Among 11 crystals of space group Imm2, I looked for one with a density of 3.200 g/cm³ (within 0.200 g/cm³), calculating the candidates one after another with PBEsol in GPAW.

Each candidate comes with a known mean atomic mass, listed here.

```json
[
  {"candidate": "Al5SbAs4", "mean atomic mass (u)": 56},
  {"candidate": "BaSrPb2O6", "mean atomic mass (u)": 74},
  {"candidate": "Si3Ge7", "mean atomic mass (u)": 59},
  {"candidate": "Si4GeC", "mean atomic mass (u)": 33},
  {"candidate": "SiGe2SnO8", "mean atomic mass (u)": 35},
  {"candidate": "Hf2SeS3", "mean atomic mass (u)": 89},
  {"candidate": "Cd2HgS3", "mean atomic mass (u)": 87},
  {"candidate": "Sn2Pb3Te3Se2", "mean atomic mass (u)": 140},
  {"candidate": "TaWC2", "mean atomic mass (u)": 97},
  {"candidate": "Si2Ge3C", "mean atomic mass (u)": 48},
  {"candidate": "BaSc2TiO6", "mean atomic mass (u)": 37}
]
```

The choice of candidates is guided by earlier results for crystals of space group Imm2, in which a higher mean atomic mass has mostly gone together with a higher density.

First up is BaSrPb2O6, with a result of 8.031 g/cm³.

The result is too high, so a crystal whose mean atomic mass is lower comes next. That is Si4GeC (33 u), which gives 3.255 g/cm³.

This is the crystal we were looking for, so the search stops here.